Candidates: 17 crystals of space group P-6m2. Target minimum direct gap 2.8 eV ± 0.1 eV. One calculation per candidate, PBEsol, the unnamed code.

From earlier calculations, formation energy is already available for each candidate:

| candidate | formation energy (eV/atom) |
|---|---|
| LaLuO3 | -3.27 |
| ScAlIn2O6 | -2.43 |
| K2ZnCdP2 | -0.37 |
| LaScIn2O6 | -2.30 |
| Lu2ScAlO6 | -3.43 |
| Al2GaInO6 | -2.07 |
| La2ScAlO6 | -3.32 |
| K3Li3Bi2 | -0.30 |
| LaYO3 | -3.31 |
| Sc2AlBiO6 | -2.59 |
| Y5GaN6 | -1.40 |
| SnSiO4 | -2.01 |
| NaBiS2 | -0.45 |
| Sc2AgAuO4 | -2.29 |
| Mg4Se3S | -1.25 |
| YAlN2 | -1.14 |
| Mg4As2Se | -0.58 |

Among crystals of space group P-6m2, those with a higher formation energy have mostly had a smaller minimum direct gap in earlier results, so the search uses formation energy as a guide.

Start with ScAlIn2O6: 2.4 eV.

Below target, so lower formation energy next: Sc2AlBiO6, formation energy -2.59 eV/atom, gives 2.1 eV.

Sc2AlBiO6 moved the result away from the target, against the rule of thumb. Formation energy does not decide alone. Search continues. To bring the result up, Lu2ScAlO6 is calculated next, with a lower formation energy of -3.43 eV/atom. It gives 2.9 eV.

This is the crystal sought. Search closed.